Among 10 point defects in crystals that contain zirconium, we look for a defect formation energy of 15.92 eV within 0.30 eV. Candidates are run one after another with MACE-MPA-0 in MACE. The table below lists the outward shift of the neighbours for each candidate, as known from earlier calculations.

```
candidate,crystal structure,defect,mean outward shift of neighbours (Å)
Mg2Zr3O8,P6_3mc,"Zr-on-Mg antisite (4-fold site), cell of 26 atoms",-0.02
Zr3Hf2TiN6,P3m1,"Hf vacancy (site 2 of 2), cell of 47 atoms",0.10
ZrO2,C2/m,"O vacancy (site 2 of 4), cell of 35 atoms",0.10
ZrHf3O8,I-42m,"Hf vacancy (site 1 of 2), cell of 23 atoms",0.29
Zr2Ti3,Cm,"Zr-on-Ti antisite (site 4 of 6), cell of 30 atoms",0.05
Zr4AlInN2,P-6m2,"In vacancy, −2% biaxial strain in the (0001) plane, cell of 31 atoms",0.00
Ba2ZrSnO6,I4/m,"Zr-on-Ba antisite, cell of 30 atoms",-0.14
Zr2CO,P4/mmm,"Zr vacancy (next to 4 C and 2 O), cell of 31 atoms",0.05
ZrFe4P2,P4_2/mnm,"P vacancy, cell of 27 atoms",-0.07
BaZrO3,cubic perovskite,"Ba vacancy, cell of 39 atoms",0.13
```

The choice is guided by earlier results for point defects in crystals that contain zirconium: where the outward shift of the neighbours is larger, the defect formation energy is mostly higher as well. We start with the Zr-on-Ti antisite in Zr2Ti3, which gives -0.06 eV. With the result too low, we turn to the Hf vacancy in ZrHf3O8, which has a larger outward shift of the neighbours (0.29 Å). Result: 15.92 eV. With this result, the crystal that was looked for is found after two runs.